## Search over shear strain between [1-100] and [11-20] for a chosen minimum direct gap of In2O3 (R-3c)

For In2O3 (R-3c), the shear strain between [1-100] and [11-20] giving a minimum direct gap of 1.778 eV, to within 0.005 eV, was sought through a series of calculations with r2SCAN in VASP. At no setting other than 0, +2.25, +4.5 and +6.75 % was a run possible.

Starting at +4.5 %, the calculation returned 1.740 eV. With the result too low and no direction yet known, the next run was placed at 0 %. It gave 1.808 eV. A linear estimate from the last two runs gave about +2.0 %, and the calculation was therefore made at +2.25 %, the nearest setting, yielding 1.776 eV. The target of 1.778 eV was thereby met within the tolerance, and the search ended after three runs.

The runs described above are listed below in the order in which they were made.

| strain (%) | minimum direct gap (eV) |
|---|---|
| 4.5 | 1.740 |
| 0 | 1.808 |
| 2.25 | 1.776 |